We seek the biaxial strain in the (0001) plane at which Si4GeSn3 (R3m) attains a strain normal to the plane of 0.926 % to within 0.090 %, determining it through PET-MAD-S 1.6 calculations in UPET 0.3.1. In practice this question can only be addressed at -1.6, -0.8, +0.8 and +1.6 %, since these are the only settings at which runs are possible.

Starting at +1.6 %, one obtains -0.858 %. The result so far was too low, and since a crystal that is stretched in a plane usually gets thinner across it, the next run used +0.8 %, which gave -0.441 %. A straight line through the last two runs reaches the target at about -1.82 %, and the nearest available setting, -1.6 %, gives 0.959 %. The result is therefore close enough to the target, and the search concluded after three runs.